## Biaxial strain in the (001) plane as a means of setting the mean nearest-neighbour distance of TaPb2BiO6 (Amm2)

Calculations with SevenNet-0 in SevenNet 0.13.0 are used to locate the biaxial strain in the (001) plane at which the mean nearest-neighbour distance of TaPb2BiO6 (Amm2) reaches 2.0873 Å to within 0.0007 Å. Runs are limited to 0, +0.8, +1.6 and +2.4 %, and no intermediate settings are available.

We begin at 0 %, which gives 2.0726 Å.

Physically, stretching a crystal usually moves its atoms apart. As the value so far is too low, the next run was made with +0.8 %, which yields 2.0772 Å.

From the last two runs, a linear estimate puts the target at roughly +2.56 %. The run at +2.4 %, the nearest available setting, gives 2.0869 Å.

With this, the target of 2.0873 Å is met within the tolerance, and the search stops here.

A summary of these runs, in the order in which they were performed, is given in the following table.

| strain (%) | mean nearest-neighbour distance (Å) |
|---|---|
| 0 | 2.0726 |
| 0.8 | 2.0772 |
| 2.4 | 2.0869 |